**Search among crystals that contain titanium for a target volume per atom**

The question is which of 14 crystals that contain titanium has a volume per atom of 14.21 Å³, within 0.30 Å³. The volume per atom is calculated for one candidate at a time with SOGGA in VASP. For each candidate, the mean atomic mass is known beforehand. These values are listed here.

```
candidate                  mean atomic mass (u)
Zr4Ti4CdAg3 (I4mm)                           83
SrTiO3 (cubic perovskite)                    37
TiSi2 (Fddd)                                 35
ZrTi3C4 (Cmmm)                               35
TiCu (P4/nmm)                                56
HfTi5Si4 (P4/m)                              53
Ti5Se4 (I4/m)                                62
TiNbCN (P4mm)                                42
SrCaTi2O6 (P4/mmm)                           32
TiVCN (P4mm)                                 31
BaTiSe3 (P4mm)                               84
Ti2Co3PtIr2 (C2/m)                          107
TiMnCo4Sn2 (P4/nmm)                          72
TiNiGe (P-62m)                               60
```

For crystals that contain titanium, earlier results indicate that the volume per atom is mostly larger when the mean atomic mass is higher. This trend was applied when selecting candidates.

A first calculation for ZrTi3C4 yields 10.58 Å³. The result is below the target. TiMnCo4Sn2, whose mean atomic mass is higher (72 u), is calculated next, and 13.11 Å³ is obtained. The linear estimate from the last two results is a mean atomic mass of about 88 u. The remaining candidate nearest to that is BaTiSe3, at 84 u, and it gave 24.60 Å³. Following a straight line through the last two results, a mean atomic mass of about 73 u should fit. Zr4Ti4CdAg3, with 83 u, is the nearest remaining and gives 18.62 Å³. Search outcome: no match. According to the guiding rule and the values computed so far, the wanted crystal should have a mean atomic mass in the range 72 u to 83 u. No candidate left untested falls within this range. The closest value, 13.11 Å³, was given by TiMnCo4Sn2.